Among 10 crystals of space group Pm that contain tellurium, the one with a minimum direct gap of 1.89 eV, within 0.04 eV, is sought. The minimum direct gap is calculated for one candidate at a time with HSE06@PBE in GPAW 26.7.0. The crystal structures were relaxed beforehand with PBE.

The following table gives the known mean atomic mass of each candidate.

\begin{tabular}{lr}
\hline
candidate & mean atomic mass (u) \\
\hline
Cd3PbTe2Se2 & 120 \\
MgZn2CdTe4 & 97 \\
Mg3Cd5Te8 & 103 \\
Hg3PbTe2Se2 & 153 \\
Mg3Zn2CdTe6 & 90 \\
Pb4TeSe2S & 143 \\
Zn3PbTe2Se2 & 102 \\
Bi2Sb2Te5Se & 138 \\
BeCd2HgTe4 & 118 \\
Al4Te2SeS & 59 \\
\hline
\end{tabular}

Candidates were chosen with reference to earlier results for crystals of space group Pm that contain tellurium, which show that a higher mean atomic mass mostly goes with a smaller minimum direct gap.

For Hg3PbTe2Se2, the first candidate, the minimum direct gap is calculated to be 0.81 eV.

A crystal with a lower mean atomic mass is required because the result lies below the target. Mg3Zn2CdTe6, with a mean atomic mass of 90 u, is calculated next and gives 1.92 eV.

This crystal is thus the one sought, and no further candidates were calculated. In total, two runs were made.